# Finding the thickness of a film with (001) faces at which ZrSi (Cmcm) reaches a given work function

The work function of ZrSi (Cmcm) depends on the thickness of a film with (001) faces. We seek the setting that gives 3.630 eV, within 0.004 eV, using calculations with PBE in CP2K. Calculations are available only at the following settings: 5.7, 9.4, 13.2 and 17 Å.

We begin at 5.7 Å, which yields 3.826 eV.

The first run was made at the extreme setting, and the value obtained is too high. Only settings on one side remain, so 9.4 Å is taken next. It gives 3.631 eV.

This lies within the tolerance of the target, and the search ends here after two runs.